**A wanted density among crystals of space group P4/mmm that contain platinum**

Which of 8 crystals of space group P4/mmm that contain platinum has a density of 9.422 g/cm³, within 0.300 g/cm³? Candidates are calculated one by one with SevenNet-l3i5 in SevenNet 0.13.0. The mean atomic mass is already known for every candidate:

```
candidate  mean atomic mass (u)
InPt5P                    160.2
Ni5Pd2Pt                   87.7
Fe2PtIr                   124.7
Ga2Pt                     111.5
Pt2SeS                    125.3
HfCoPt6                   176.0
Ta2CuPt                   155.1
Al2NiPt                    76.9
```

Earlier results for crystals of space group P4/mmm that contain platinum show that a higher mean atomic mass mostly goes with a higher density. This guides the choice.

The first candidate is Ga2Pt. Its density comes out as 10.092 g/cm³. Too high. A crystal with a lower mean atomic mass comes next: Ni5Pd2Pt, at 87.7 u. It gives 11.344 g/cm³. Mean atomic mass pointed one way, but the result for Ni5Pd2Pt went the other. The rule of thumb has limits. To bring the value down, the next candidate has a lower mean atomic mass: Al2NiPt (76.9 u). It returns 9.509 g/cm³. That matches 9.422 g/cm³ within the tolerance, so this is the crystal.